The question addressed here is which of 15 crystals that contain potassium has a band gap of 2.3 eV, within 0.1 eV. The band gap is calculated for one candidate at a time with PBEsol in VASP.

Previous calculations have established the formation energy of each candidate, and these values are summarized in the table.

| candidate | structure | formation energy (eV/atom) |
|---|---|---|
| K3NaBr2O | I4mm | -1.49 |
| K2LiAs | P6_3/mmc | -0.41 |
| K4Sb3Br3 | Cm | -0.94 |
| KLaSi4 | Pmmm | -0.24 |
| CsKAg2O2 | Immm | -0.80 |
| KO | P-62m | -1.11 |
| KSbF6 | P4_2/mcm | -2.59 |
| KV2HO6 | R3 | -2.03 |
| KScO2 | R-3m | -2.86 |
| KGeI3 | cubic perovskite | -0.93 |
| KHgAs | P6_3/mmc | -0.36 |
| K2PtI6 | Fm-3m | -0.95 |
| K2HgAs | P6_3/mmc | -0.24 |
| KLiTa2S6 | Cmmm | -0.95 |
| KLaZr2O6 | Pmm2 | -3.31 |

Earlier results for crystals that contain potassium show that those with a higher formation energy mostly have a smaller band gap, and this tendency guides the choice of candidates. The search begins with K2PtI6, for which the calculation gives 0.2 eV. This result is too low, so a crystal with a lower formation energy is taken next: KSbF6, whose formation energy is -2.59 eV/atom. It gives 5.0 eV. A linear estimate based on the last two calculations gives a formation energy of approximately -1.67 eV/atom. The search continues with K3NaBr2O, whose formation energy of -1.49 eV/atom is the nearest available, and obtains 1.0 eV. A straight line through the last two results places the target at a formation energy of about -1.85 eV/atom. Among the remaining candidates, KV2HO6 comes nearest, with -2.03 eV/atom, and gives 2.2 eV. The result matches the target of 2.3 eV, so this crystal is the one sought, found after four runs.